For ZrHfN2 (P-6m2), at which biaxial strain in the (0001) plane does the density come to 10.27 g/cm³ within 0.04 g/cm³? This is settled by PET-MAD-S 1.6 calculations in UPET. Only -1.5, 0, +1.5 and +3 % are on offer as run settings.

The first run, at +3 %, gives 10.02 g/cm³. Because stretching a crystal usually lowers its density, and the current value is too low, 0 % is the setting to try next. It gives 10.49 g/cm³. By a linear estimate the target sits at about +1.4 %, so the next run is at the nearest available setting, +1.5 %. Result: 10.25 g/cm³. Inside the tolerance, so no further runs are needed. Three runs in all.

All runs so far, in the order they were made:

\begin{tabular}{lr}
\hline
strain (\%) & density (g/cm³) \\
\hline
3 & 10.02 \\
0 & 10.49 \\
1.5 & 10.25 \\
\hline
\end{tabular}